Target: a longitudinal speed of sound of 4.4 km/s for PtS (P4_2/mmc), within 0.1 km/s. Setting varied: share of Pt replaced by Pd. Each run is calculated with MACE-MPA-0 in MACE. Calculations can be performed at 0, 25, 75 and 100 % only.

Starting at 100 %, the run returns 4.7 km/s. With the first run at an end of the range and its value too high, only one direction is left to explore. The workflow continues with 75 %: 4.4 km/s. The target of 4.4 km/s is met within the tolerance after two runs.